Using MACE with MACE-MPA-0, several runs were made to find the strain along [001] under uniaxial stress at which HfSiO4 (I4_1/amd) has a uniaxial stress of -4.353 GPa, allowing a difference of 0.400 GPa. Calculations can only be carried out at the following settings: -1, -0.5, +0.5 and +1 %.

A first run is made at +1 %, and it gives 3.965 GPa. Because more stretching needs more tensile stress, and the value at this point is too high, it makes sense to move to +0.5 %. This run gave 2.014 GPa. A straight line through the last two runs reaches the target at about -1.13 %. The nearest setting available is -1 %, which gives -4.173 GPa. This result is close enough to the target of -4.353 GPa, and the search stops after three runs.

Below, the runs are shown together in one table, in the same order as they were carried out.

| strain (%) | uniaxial stress (GPa) |
|---|---|
| 1 | 3.965 |
| 0.5 | 2.014 |
| -1 | -4.173 |